**Adjusting the strain along [110] under uniaxial stress to set the transverse strain of SiGeSn2 (P-4m2)**

Using r2SCAN in VASP, we seek the strain along [110] under uniaxial stress for which the transverse strain of SiGeSn2 (P-4m2) comes to -0.274 %, allowing a tolerance of 0.030 %. Only the settings -1, -0.5, +0.5 and +1 % were available for the calculations, and any answer must be drawn from them.

The first run, at -1 %, gives 0.296 %. The value so far was too high. Because a crystal that is stretched in one direction usually shrinks across it, the next run used -0.5 %, which gave 0.146 %. Drawing a straight line through the last two results places the target near +0.90 %. The run at +1 %, the nearest possible setting, gives -0.287 %. This lies within the tolerance, so the search ends here.